To determine the shear strain between [001] and [110] at which Ca3SnO (Pm-3m) attains a minimum optical phonon frequency of 103.83 cm⁻¹, within 1.00 cm⁻¹, a series of PBEsol calculations was carried out in CP2K. Calculations are available only at 0, +2.25, +4.5 and +6.75 %, so the search is confined to these settings.

A first run at 0 % produces 115.92 cm⁻¹. With the first run placed at one end of the range of settings and its result too high, the remaining candidates all lay on one side, and the following run, at +4.5 %, gave 103.34 cm⁻¹. That result falls within the tolerance, which brought the search to an end. The runs suggest, on interpolation, that exactly 103.83 cm⁻¹ is reached at about +4.32 %.